# Screening crystals of space group R-3m for a given density of states near the Fermi level

The search looks among 12 crystals of space group R-3m for one with a density of states near the Fermi level of 0.276 states/eV per atom, within 0.030 states/eV per atom. Each candidate is calculated in turn with r2SCAN+rVV10 in VASP. Before the calculations, all structures were relaxed with r2SCAN+D3(BJ).

The mean atomic mass is already available for each candidate. It is shown in the table.

\begin{tabular}{lr}
\hline
candidate & mean atomic mass (u) \\
\hline
ZrTe2 & 115.5 \\
Ga2GeTe4 & 103.2 \\
YCl & 62.2 \\
NbS2 & 52.3 \\
Ti2PTe2 & 76.4 \\
Sc2GeTe4 & 96.1 \\
In2Te3 & 122.5 \\
Bi3Se4 & 134.7 \\
Al2GeTe4 & 91.0 \\
TaSe2 & 113.0 \\
TaS2 & 81.7 \\
CuO2 & 31.8 \\
\hline
\end{tabular}

Earlier results for crystals of space group R-3m show that those with a higher mean atomic mass mostly have a lower density of states near the Fermi level. This trend guided the choice of candidates. The first calculation, for YCl, gives 1.807 states/eV per atom. This lies above the target. A higher mean atomic mass is needed. In2Te3 has 122.5 u and gives 0.228 states/eV per atom. From the last two results, a linear estimate gives a mean atomic mass of about 120.7 u. The next candidate is ZrTe2, with 115.5 u. It gives 0.259 states/eV per atom. The crystal meets the condition. The search took three runs.